The aim is to find the biaxial strain in its plane at which ZrSnSe2S2 (single layer) attains a work function of 6.04 eV (tolerance 0.01 eV). Calculations with PBE in VASP are used to answer this. Only the settings -1.2, 0, +1.2 and +2.4 % are accessible to the calculations.

Starting at 0 %, the value obtained is 5.95 eV. Being too low, the result calls for a second run to establish the direction. At +2.4 %, the value is 6.12 eV. On a linear estimate from the last two runs, about +1.3 % is required. The run at +1.2 %, closest to this, gives 6.04 eV. With this result inside the tolerance, the search stops.

The runs described above are collected in the table that follows, ordered as they were performed.

\begin{tabular}{lr}
\hline
strain (\%) & work function (eV) \\
\hline
0 & 5.95 \\
2.4 & 6.12 \\
1.2 & 6.04 \\
\hline
\end{tabular}